Which of 11 crystals with the Heusler structure has a lattice parameter a of 6.079 Å, within 0.020 Å? The lattice parameter a is calculated with PBE in GPAW for one candidate at a time.

The mean atomic mass of each candidate is already known and is listed below.

```
candidate  mean atomic mass (u)
LuInCu2                  104.22
AgPd2Ru                  105.44
TiCo2Sn                   71.11
TaCo2Ag                  101.67
CoCu2Ru                   71.77
MnInCu2                   74.21
RuWMo2                   119.20
LiCd2Ru                   83.21
MgIr2Sn                  131.86
RbKAu2                   129.63
LiGa2Ru                   61.86
```

The choice of candidates rests on earlier results for crystals with the Heusler structure: in these, a higher mean atomic mass usually comes with a larger lattice parameter a. The search starts with RbKAu2, which gives 8.225 Å. This is too high, so a crystal with a lower mean atomic mass comes next: LiGa2Ru, with a mean atomic mass of 61.86 u. It gives 6.070 Å. The value matches 6.079 Å within the tolerance, so this is the crystal sought.